Picking a candidate from crystals that contain zirconium by mean nearest-neighbour distance

Which of these 10 crystals that contain zirconium has a mean nearest-neighbour distance of 2.70 Å, to within 0.03 Å? We find out by calculating candidates one after another with PBE in the unnamed plane-wave code. The table gives the mean atomic mass of each candidate, which is known in advance.

```
candidate,mean atomic mass (u)
Zr2HfTiO8 (Amm2),44.73
Mg2ZrSnS6 (R3),45.09
Zr2Pb2P3Cl3 (P-6m2),79.61
ZrWO5 (C2),50.72
ZrSiO4 (Cmmm),30.55
ZrHf2N4 (Pm),72.03
ZrHf6TiC2N6 (Pm),82.38
K2La2Zr3SnO12 (I4mm),47.02
SrZrAg2Se4 (Cmm2),88.81
Zr2TaNbSi4 (Pmmm),71.08
```

Within crystals that contain zirconium, the mean nearest-neighbour distance is mostly larger when the mean atomic mass is higher, based on earlier results. We lean on that here.

Starting with ZrWO5, we get a mean nearest-neighbour distance of 1.89 Å.

Too low. Next is SrZrAg2Se4, whose mean atomic mass is higher at 88.81 u, and it gives 2.69 Å.

This crystal fits the requirement, which wraps up the search after two runs.